Calculations with PBE, carried out in VASP 6.6.1, were used to determine the biaxial strain in the (100) plane at which the band gap of MgZnO2 (P-4m2) equals 1.796 eV within 0.010 eV. Results exist for the settings -1.2, 0, +1.2 and +2.4 % only. Intermediate settings were not computed.

Starting at 0 %, the value obtained is 1.889 eV. The result lies above the target. To establish the direction, a second calculation is performed at +1.2 %, which yields 1.799 eV. This value lies within the tolerance of the target, and the search stops after two runs.